# Finding the right band gap among crystals of space group I-42m

Which of 10 crystals of space group I-42m has a band gap of 2.5 eV, within 0.1 eV? We calculate the band gap with WC in GPAW, one candidate at a time. The structures used here come from an earlier relaxation with PBE.

The mean atomic mass is already known for every candidate. Here it is:

```
candidate   mean atomic mass (u)
LuYAl2O6                      41
LaAl2BiO6                     50
Tl2CdGeTe4                   138
Tl2CdSnTe4                   144
LaLuAl2O6                     46
SrHf2PbO6                     75
TlAg2AsO4                     70
TiTl2CdTe4                   135
HfTi3O8                       38
Na3NbO8                       24
```

To choose, we use what earlier results show for crystals of space group I-42m. Those with a higher mean atomic mass mostly have a smaller band gap.

The first candidate is Tl2CdGeTe4. Its band gap comes out as 0.3 eV. We are below the target. So we look for a lower mean atomic mass. TlAg2AsO4, at 70 u, gives 1.5 eV. Too low. The next candidate should have a lower mean atomic mass. We choose HfTi3O8, whose mean atomic mass is 38 u, and get 2.5 eV. This is the crystal we were looking for.